At which biaxial strain in the (001) plane does the maximum atomic spin moment of VFeP2S6 (C2) reach 2.93 μB, within 0.01 μB? Calculations with rVV10 in the unnamed code answer this. The accessible settings are limited to -1, 0, +1 and +2 %.

The search begins at 0 %, giving 2.96 μB. Too high, with no direction known from one run. A second run at +1 % gives 2.99 μB. By a straight line through the last two results, the target lies at about -1.0 %. Run at the nearest setting, -1 %: 2.93 μB. The target 2.93 μB is met within the tolerance, which ends the search after three runs.

All runs described above, in order of execution:

| strain (%) | max. spin moment of an atom (μB) |
|---|---|
| 0 | 2.96 |
| 1 | 2.99 |
| -1 | 2.93 |